## Finding the right biaxial strain in the (110) plane for a chosen strain normal to the plane in HfSi2SnO8 (I-4m2)

The goal is a strain normal to the plane of −2.24 % for HfSi2SnO8 (I-4m2), give or take 0.20 %. The question is what biaxial strain in the (110) plane gets there. We use SevenNet-l3i5 calculations in SevenNet to find out. Runs were possible at a fixed set of settings only. These were -2, -1, +1 and +2 %.

The search begins at −2 %, with a result of 2.36 %.

It is known that a crystal that is stretched in a plane usually gets thinner across it. With the value too high, the search turns to +1 %. The result there is −1.16 %.

Draw a straight line through the last two points. It reaches the target near +1.9 %. At +2 %, the nearest option, the result is −2.30 %.

The target is reached, and the search ends after three runs.

For reference, the table shows each run from the search above, in the order they were made.

| strain (%) | normal strain (%) |
|---|---|
| −2 | 2.36 |
| 1 | −1.16 |
| 2 | −2.30 |